The task is to find a maximum zone-centre phonon frequency without LO shift of 127.6 cm⁻¹, within 5.0 cm⁻¹, among 14 crystals that contain gold. Candidates are calculated one at a time using PET-OMat-S in UPET.

The known mean atomic mass of all candidates is listed in the following table.

| candidate | structure | mean atomic mass (u) |
|---|---|---|
| In4CuAuSn4 | C2 | 119.5 |
| In8Ni2AgAu | P422 | 111.7 |
| YMgAuPb | F-43m | 129.3 |
| LaZrCoAu | Amm2 | 121.5 |
| Cs2Au2Br5Cl | Fmm2 | 109.5 |
| InAuP2 | P-4m2 | 93.4 |
| LaAlAu3Ge | P2/m | 138.2 |
| La2AuPt | Amm2 | 167.5 |
| Au3PdSb | P2/m | 163.8 |
| Au3BrCl2 | Immm | 123.6 |
| AuBiS2 | R-3m | 117.5 |
| InAu2PdSn4 | P2/m | 136.3 |
| Nb3Au | Pm-3n | 118.9 |
| InAuTeSe | R3m | 129.6 |

In earlier results for crystals that contain gold, the mean atomic mass and the maximum zone-centre phonon frequency without LO shift mostly moved in opposite directions, with a higher mean atomic mass matching a lower maximum zone-centre phonon frequency without LO shift. This informs which candidate comes next.

The first result, for Nb3Au, is 234.8 cm⁻¹.

To bring the value down, the next candidate has a higher mean atomic mass. This is Au3PdSb at 163.8 u, giving 163.5 cm⁻¹.

Since the value is above the target, we turn to La2AuPt, with a higher mean atomic mass of 167.5 u. It returns 124.5 cm⁻¹.

With this, the crystal that was looked for is found.